### A target change in volume per atom among palladium-doped crystals

Among 14 palladium-doped crystals, we seek one with a change in volume per atom of 1.429 %, allowing a deviation of 0.080 %. Each candidate is calculated separately with EAM, using LAMMPS.

The following table lists the candidates together with their distance to the site's neighbours, which earlier calculations had already provided.

```
candidate  crystal structure                                                               defect  mean distance to neighbours (Å)
Al6CuAg                 Pmmm                                           Pd-doped, cell of 32 atoms                            2.827
Zr3Ag                 P4/mmm    Pd-doped, −1% biaxial strain in the (001) plane, cell of 32 atoms                            3.115
AgAu7                  Fm-3m                                           Pd-doped, cell of 32 atoms                            2.863
FePt3                 P4/mmm                                           Pd-doped, cell of 32 atoms                            2.706
TiPt3               P6_3/mmc                                           Pd-doped, cell of 32 atoms                            2.805
NiCu                  P4/mmm                                           Pd-doped, cell of 32 atoms                            2.567
Au3Pt5                I4/mmm                                           Pd-doped, cell of 32 atoms                            2.797
Fe3Ni13                P-6m2                                           Pd-doped, cell of 48 atoms                            2.548
Ni                       fcc                                           Pd-doped, cell of 27 atoms                            2.531
FeNiPt2               P4/mmm                                           Pd-doped, cell of 32 atoms                            2.678
CuAu3                 P4/mmm  Pd-doped, +1.5% biaxial strain in the (001) plane, cell of 32 atoms                            2.814
Ag5Au                  P-3m1                                           Pd-doped, cell of 24 atoms                            2.866
Fe6NiPt                Fm-3m                                           Pd-doped, cell of 32 atoms                            2.600
AlPt3             Cu3Au type                                           Pd-doped, cell of 32 atoms                            2.772
```

Among palladium-doped crystals, earlier results indicate that a larger distance to the site's neighbours mostly goes with a smaller change in volume per atom, so the search was steered by the distance to the site's neighbours of each candidate. A first calculation, for Pd-doped CuAu3, returns −0.425 %. Since the value lies below the target, the search moves to a smaller distance to the site's neighbours and takes Pd-doped Ni (2.531 Å), which yields 1.527 %. According to a linear estimate based on the last two results, a distance to the site's neighbours of about 2.545 Å should meet the target. Of the remaining candidates, Pd-doped Fe3Ni13 lies closest at 2.548 Å, and the calculation returns 0.832 %. The search therefore closed without finding a suitable crystal. Both the rule that guided it and the values obtained so far suggest a distance to the site's neighbours between 2.531 Å and 2.548 Å, yet none of the candidates still untried lies within those bounds. The value for Pd-doped Ni, 1.527 %, was the closest one reached.